# Which pressure brings GaAlN2 (P4/mmm) to the wanted basal-plane lattice thermal conductivity at 300 K?

Our target is a basal-plane lattice thermal conductivity at 300 K of 48.73 W/(m K) for GaAlN2 (P4/mmm), within 1.00 W/(m K). We vary the pressure and calculate each setting with PET-OMat-S in UPET. We restrict the search to 0, 5, 10 and 20 GPa, since the setup allows runs at these settings only.

Our first run uses 0 GPa and returns 19.30 W/(m K). Because the first run starts at the end of the available range and falls short of the target, the search continues only on the remaining side. Setting 10 GPa follows and yields 34.72 W/(m K). By a linear estimate, the target lies at about 19.1 GPa. The run at 20 GPa, the nearest available setting, gives 48.79 W/(m K). The result matches 48.73 W/(m K) within the tolerance, and the search stops after three runs.

The table below lists all runs described above, in the order in which we made them.

```
pressure (GPa),basal-plane lattice thermal conductivity at 300 K (W/(m K))
0,19.30
10,34.72
20,48.79
```